We ask which of 15 crystals that contain silicon has a band gap of 4.0 eV, within 0.2 eV. We compute the band gap for one candidate at a time with PBE0 in VASP. The geometries come from an earlier relaxation with PBEsol. The mean atomic mass is already known for every candidate, as listed below.

```
candidate    structure  mean atomic mass (u)
Si5Ge             C2/m                  35.5
Hf2SiSnO8        I-4m2                  52.6
Si2GeO6             C2                  25.0
ZrSiO4           P-4m2                  30.6
ZrSiO4            Pmmm                  30.6
Si4GeSn           Imm2                  50.6
Si3Ge2Sn          Imm2                  58.0
Mg2SiSnSb4         I-4                  85.3
Ti4PdPt3Si4      P-43m                  83.0
Hf2TiSiO8         Cmm2                  46.7
Si5Ge3            Pmm2                  44.8
NaSi2N3         Cmc2_1                  20.2
Mg2SiSnN4          I-4                  31.4
SiGe15              Pm                  69.8
Si3N4            I-43d                  20.0
```

The choice of candidates follows a trend in earlier results for crystals that contain silicon. There, a higher mean atomic mass mostly comes with a smaller band gap. The search begins with Si5Ge3. Its band gap is 1.7 eV. Since the value is below the target, we try NaSi2N3, with a lower mean atomic mass of 20.2 u. This gives 6.5 eV. By a linear estimate, the target corresponds to a mean atomic mass of about 33.0 u. Mg2SiSnN4, at 31.4 u, is the nearest remaining choice. It yields 4.1 eV. The search is complete after three runs, as this crystal meets the target within the tolerance.